**Adjusting the thickness of a film with (10-10) faces to set the mean nearest-neighbour distance of Al3CoNi2 (P-3m1)**

The task here is to find the thickness of a film with (10-10) faces at which the mean nearest-neighbour distance of Al3CoNi2 (P-3m1) comes to 2.3421 Å, within 0.0040 Å. We answer it by calculation with PET-MAD-S 1.6 in UPET. We are restricted to the settings 3.5, 7, 10.5 and 14 Å, since these are the only ones for which calculations can be run.

The search starts at 10.5 Å, where the calculation gives 2.4007 Å.

Too high, then. To learn which way the value moves, a second run is made at 3.5 Å, yielding 2.3413 Å.

That is within the tolerance, and the search stops here.